Problem: find the strain along [11-20] under uniaxial stress for which the band gap of GaInSeS (R3m) equals 0.530 eV within a tolerance of 0.020 eV. Calculations use LDA in SIESTA 5.4.2. All structures had been relaxed with r2SCAN+D3(BJ) before these calculations were made. Consider only -3, -1.5, 0, +1.5 and +3 %, since runs at any other setting are not possible here.

A first calculation at 0 % gives 0.671 eV. This is too high. One run does not show which direction lowers the value, so a second run is made at +3 %. It gives 0.416 eV.

The line through the two most recent results meets the target at roughly +1.7 %. Rounded to an available setting, this is +1.5 %, giving 0.543 eV. The value is accepted. In total, three runs were made.